We want to know at which biaxial strain in the (0001) plane the volume per atom of WMoSeS3 (P3m1) comes to 18.1 Å³, allowing 0.1 Å³ either way. rev-vdW-DF2 calculations in CP2K 2026.2 will tell us. The settings you can choose from are -1.6, -0.8, 0, +0.8 and +1.6 %, and nothing in between can be run.

The calculation at +1.6 % comes out at 19.1 Å³. We move to 0 %, since the value so far is too high and stretching a crystal usually gives it more volume. This run gives 18.6 Å³. From a straight line through the last two points, the target should lie near -1.60 %. The closest setting we can use is -1.6 %, and there the result is 18.1 Å³. That meets the target of 18.1 Å³ within the tolerance, and the search ends.

Here are all of these runs together, in the order we carried them out.

| strain (%) | volume per atom (Å³) |
|---|---|
| 1.6 | 19.1 |
| 0 | 18.6 |
| -1.6 | 18.1 |